# Screening crystals that contain nitrogen for a given density

Among 15 crystals that contain nitrogen, one with a density of 4.8 g/cm³, within 0.3 g/cm³, is sought. Calculations use r2SCAN in VASP, for one candidate at a time.

Each candidate is listed below with its known mean atomic mass.

```
candidate        structure  mean atomic mass (u)
Hf2Ti2AlN3        P6_3/mmc                 65.21
Y2Sc4Al3InN10         C2/m                 34.67
Al3Ga3As2PN3          P31m                 42.75
Nb2AlN            P6_3/mmc                 56.70
NiN            zinc blende                 36.35
Nb2RuN3              P-3m1                 54.82
Si3Ge3N8                R3                 29.59
Zr2CN                 R-3m                 52.12
ScAlIn2N4            I-4m2                 44.70
ZrHfTi2N4           I4/mmm                 52.68
Sc4AlN5             I4/mmm                 27.68
VWCN                  P3m1                 65.20
Nb4C3N               P-6m2                 52.71
Hf5P2CN2                Cm                 99.44
Zr4HfN5               Immm                 61.34
```

Earlier results for crystals that contain nitrogen show that those with a higher mean atomic mass mostly have a higher density. This guides the choice of candidate.

The search begins with Zr4HfN5, which gives a density of 8.5 g/cm³. The value exceeds the target. A lower mean atomic mass is called for. Si3Ge3N8 has 29.59 u and gives 4.7 g/cm³. This is the crystal that was sought.